Tuning the density of states near the Fermi level of Sc6CdB2Sb (P4/mmm) by means of the strain along [001] under uniaxial stress

For Sc6CdB2Sb (P4/mmm), we look for the strain along [001] under uniaxial stress giving a density of states near the Fermi level of 0.692 states/eV per atom, accepting results within 0.004 states/eV per atom. The calculations use PBEsol in GPAW 26.7.0. Only the settings 0, +1.2, +2.4 and +3.6 % are available for runs in this workflow.

The first run, at +1.2 %, gives 0.718 states/eV per atom.
Since the value is too high and one run gives no sense of direction, +2.4 % is tried next. The result is 0.692 states/eV per atom.
This meets the target of 0.692 states/eV per atom within the tolerance, which concludes the search.